Steering CdSiSbN (P3m1) towards a target ionisation energy through the thickness of a film with (11-20) faces

The aim here is to find the thickness of a film with (11-20) faces at which CdSiSbN (P3m1) has an ionisation energy of 4.885 eV, give or take 0.008 eV, using calculations with PBE in Quantum ESPRESSO. Any answer has to come from a short list, since runs are available at 3.9, 5.9, 7.8 and 9.8 Å and nowhere in between.

The first run, at 9.8 Å, gives 4.723 eV. The search began at an extreme setting, and the result came out too low. That leaves settings on one side only. Trying 5.9 Å next gives 4.844 eV. Since the last step helped but did not reach the target, the following run is further along, at 3.9 Å, with a result of 4.889 eV. That lies within the tolerance, and no further runs are needed.